## Adjusting the biaxial strain in the (110) plane to set the volume per atom of Co2NiSi6 (I4/mmm)

We want to find the biaxial strain in the (110) plane at which Co2NiSi6 (I4/mmm) has a volume per atom of 12.50 Å³, give or take 0.01 Å³. The runs use PET-OMAD-S in UPET. Keep in mind that calculations can be run only at -0.8, 0, +0.8 and +1.6 %, so the answer has to be one of these settings.

The first run, at 0 %, gives 12.59 Å³.
The result so far is too high, and stretching a crystal usually gives it more volume. On that basis the search continues with -0.8 %, which returns 12.50 Å³.
With this result inside the tolerance, the search is complete. It took two runs in total.